You wanted to know what strain along [001] under uniaxial stress brings the band gap of BaCu2O2 (I4_1/amd) to 1.924 eV, give or take 0.010 eV. I ran r2SCAN calculations in VASP 6.6.1 to find out. The calculations can only be run at 0, +1, +2 and +3 %.

To begin with I did a run at 0 % and got 1.653 eV. The opening run took the setting at one limit of the range and fell short. Every remaining candidate therefore lay on one side, and +1 % came next, giving 1.745 eV.

A linear estimate from the last two points puts the target at roughly +2.9 %, so the next run was at +3 %, the closest available setting, giving 1.922 eV. That falls within the tolerance, so no further runs were needed.